## LiTi2O4 (spinel): setting the volume per atom by biaxial strain in the (001) plane

Calculations in CP2K 2026.2 with PBEsol are used here. They should find the biaxial strain in the (001) plane at which LiTi2O4 (spinel) reaches a volume per atom of 10.674 Å³, within 0.020 Å³. For this search, the available settings are 0, +1.5, +3 and +4.5 %. Values in between cannot be calculated.

First try: 0 %. This gives 10.518 Å³. Our value is too low. Because stretching a crystal usually gives it more volume, the search moves toward +1.5 %. That run gives 10.666 Å³. It meets the tolerance. In total the search took two runs.